Our task is to find the biaxial strain in the (001) plane at which W4Te7Se (Pm) has a volume per atom of 24.816 Å³, within 0.050 Å³. Calculations with PBE+D3(BJ), run in VASP, will answer it. The choice is restricted to 0, +1.5, +3 and +4.5 %, since these are the only settings at which a run can be made.

Our first calculation is made at 0 %. It gives 24.188 Å³. So far the value is too low. Physics gives a clear hint here: stretching a crystal usually gives it more volume. Following that hint, we move to +3 % and obtain 24.823 Å³. We have our answer: +3 %, giving 24.823 Å³. It took two runs to get there. Between the runs, interpolation gives about +2.97 % as the setting for exactly 24.816 Å³.